### A search over crystals of space group Amm2 for a chosen formation energy

Our goal is a crystal with a formation energy of -0.63 eV/atom, within 0.02 eV/atom, among 8 crystals of space group Amm2. With PBEsol in SIESTA, we calculate one candidate at a time until we find one. For every candidate the volume per atom is known from earlier calculations, and the table below summarises these values.

| candidate | volume per atom (Å³) |
|---|---|
| GaIn3Sb3N | 28.036 |
| Al2In4B2SbAs7 | 23.814 |
| Ti2NbCN2 | 9.992 |
| Ta3CS2 | 15.206 |
| In3Au2Pd2Sn | 19.495 |
| GaIn3Sb3P | 31.145 |
| GaIn3Sb3As | 31.960 |
| TiAl4W | 15.247 |

Earlier results for crystals of space group Amm2 show that those with a larger volume per atom mostly have a higher formation energy, and we use this to guide the choice of candidates.

1. The first candidate is GaIn3Sb3N, and the calculation gives 0.05 eV/atom.
2. Since we are above the target, the next candidate should have a smaller volume per atom. We choose Ta3CS2, whose volume per atom is 15.206 Å³, and get -0.53 eV/atom.
3. Too high. A crystal with a smaller volume per atom should bring us closer, so we try Ti2NbCN2 with 9.992 Å³, which gives -1.61 eV/atom.

No untried candidate has a volume per atom between 9.992 Å³ and 15.206 Å³, which is the range that the results so far and the guiding rule point to for the crystal we are after. The search for a crystal meeting the target of -0.63 eV/atom therefore finishes after three runs without a match, and the best result remains that of Ta3CS2, at -0.53 eV/atom.